We ask at which biaxial strain in the (001) plane the band gap of TiO2 (I4_1/amd) reaches 2.17 eV, within 0.01 eV. PBE calculations in SIESTA 5.4.2 answer this. Calculations are available only at -1, 0, +1 and +2 %.

The first run, at 0 %, gives 2.08 eV.

Too low so far. With one run, the way is unclear. We test +2 %, which gives 1.91 eV.

A linear estimate from the last two runs gives about -1.1 %. We run at -1 %, the closest setting, and obtain 2.17 eV.

The tolerance is met, and the search ends here.